Our question concerns HfSn3O8 (I-42m): what pressure brings its minimum direct gap to 3.03 eV, give or take 0.02 eV? To find out, we run r2SCAN calculations in VASP. For this task, the runs have been set up at 0, 2.5, 5, 7.5 and 10 GPa and at no other settings.

At 2.5 GPa, where we start, the calculation gives 2.76 eV. This is too low, and from a single run we cannot tell which way to go, so we make a second run at 7.5 GPa. It gives 2.95 eV. A linear estimate from the last two runs puts the target at roughly 9.6 GPa. The nearest setting available is 10 GPa, which gives 3.04 eV. This lies within the tolerance of the target, so the search ends here.

Taken together, the calculations above make up the following list of runs, given in chronological order.

| pressure (GPa) | minimum direct gap (eV) |
|---|---|
| 2.5 | 2.76 |
| 7.5 | 2.95 |
| 10 | 3.04 |